Target: a surface energy of 0.58 J/m², within 0.10 J/m², among 13 films that contain vanadium. Candidates are calculated one at a time with PBEsol in the unnamed plane-wave code.

Mean nearest-neighbour distance from earlier calculations, by candidate:

| candidate | crystal structure | film | mean nearest-neighbour distance (Å) |
|---|---|---|---|
| MgVO3(010) | Cmcm | 10.1 Å | 1.8150 |
| ZrVP(001) | Pnma | 3.9 Å | 2.4636 |
| Zr2Ti2VN5(010) | Imm2 | 4.4 Å | 2.0896 |
| VO2(110) | rutile | 9.6 Å | 1.8435 |
| NbVC2(11-20) | P-6m2 | 5.9 Å | 1.9902 |
| Hf2V2CN3(010) | C2/m | 4.6 Å | 2.0258 |
| TaNbVWO8(100) | Imm2 | 10.0 Å | 1.9020 |
| HfVN2(11-20) | P-6m2 | 4.4 Å | 1.9323 |
| Nb2V2CN3(100) | Imm2 | 5.7 Å | 1.9988 |
| V2AlC(10-10) | P6_3/mmc | 7.5 Å | 2.1410 |
| Nb2VSi6(001) | C222 | 19.5 Å | 2.5182 |
| V2CoRuGe2(100) | Pmn2_1 | 5.7 Å | 2.3641 |
| Mg2V2O7(110) | C2/m | 5.0 Å | 1.7615 |

Earlier results for films that contain vanadium show that those with a larger mean nearest-neighbour distance mostly have a higher surface energy. This guides the choice of candidates. ZrVP(001) is calculated first: 2.51 J/m². Above target. NbVC2(11-20), whose mean nearest-neighbour distance is smaller at 1.9902 Å, gives 2.66 J/m². For NbVC2(11-20) the result moved the wrong way. This shows that mean nearest-neighbour distance alone does not determine the outcome. The search continues. A candidate with a smaller mean nearest-neighbour distance should bring the value down. The next one is Mg2V2O7(110), whose mean nearest-neighbour distance is 1.7615 Å, and it gives 0.62 J/m². This is the crystal that was sought. The search ends.